**Looking for the pressure that gives NbPbNO2 (P4/mmm) the wanted mean nearest-neighbour distance**

We want the mean nearest-neighbour distance of NbPbNO2 (P4/mmm) at 2.2119 Å, within 0.0020 Å, and need the pressure that gets us there. Method: MACE-MPA-0, program: MACE. The available settings are limited to 0, 3, 6 and 12 GPa, and the answer must be sought among these.

Starting point 0 GPa, result 2.2252 Å.

The value so far is too high. Since pressure usually brings the atoms closer together, the next run uses 3 GPa, which gives 2.2127 Å. This falls within the tolerance of the target, and the search ends after two runs.